### Tuning the shortest interatomic distance of Sn (I4/mmm) by pressure

This memo records a search for the pressure at which Sn (I4/mmm) reaches a shortest interatomic distance of 3.211 Å, give or take 0.006 Å. All runs use PBEsol in the unnamed plane-wave code. Only the following settings can be run: -2, -1, 0, 0.3, 0.7, 1.5, 3, 5 and 10 GPa.

At 0 GPa the result is 3.281 Å.
Status: the value is too high. From physics, pressure usually brings the atoms closer together. I therefore ran 0.7 GPa next, which returned 3.267 Å.
A straight line through the last two runs reaches the target at about 3.50 GPa. The nearest available setting is 3 GPa, which gives 3.224 Å.
Closer, but still short of the target. Going further, to 5 GPa, gives 3.194 Å.
I have to report that none of the settings fits. 3 GPa and 5 GPa are neighbours and bracket 3.211 Å, but both are outside tolerance. Of the two, 3 GPa is closer at 3.224 Å. A linear estimate between them gives about 3.87 GPa.